Goal: find which of 11 crystals that contain sodium comes to a formation energy of -2.6220 eV/atom, within 0.0900 eV/atom. I ran PBE in VASP, one candidate after another. I had the mean atomic mass for every candidate beforehand. Here it is:

```
candidate              mean atomic mass (u)
Cs2NaLiSiO4 (P1)                         43
Na3AsSe3 (P2_13)                         54
Na3PSe4 (P-42_1c)                        52
NaTlCl2 (R-3m)                           75
NaSr2LaTi4O12 (P-42m)                    36
NaAu2 (P6_3/mmc)                        139
Na2TaBiO6 (P4/mmm)                       53
NaZr2HO5 (Cm)                            32
NaNdO2 (I4_1/amd)                        50
NaCoPd2Si2 (Imm2)                        58
Na4Br3F (Pm-3m)                          44
```

Among crystals that contain sodium, a higher mean atomic mass has mostly gone with a higher formation energy in earlier results, so I let that guide which candidate to try. The first candidate is Na4Br3F, and its formation energy comes out as -1.7988 eV/atom. To bring the value down I chose NaZr2HO5, with a lower mean atomic mass (32 u). It gives -2.6427 eV/atom. This is the crystal I was looking for, so the search ends here.